Target: a minimum direct gap of 0.69 eV for Sb2TeSe2 (R-3m), to within 0.01 eV, by varying the strain along [0001] under uniaxial stress. Calculations were done with r2SCAN+D3(BJ) in the unnamed plane-wave code. Only -2, -1, 0, +1 and +2 % can be used as settings for the runs.

A first calculation at +1 % yields 0.64 eV.

That is too low, and one run does not show which way to go, so we tried +2 % next, which gives 0.69 eV.

Close enough to 0.69 eV, so the search is complete.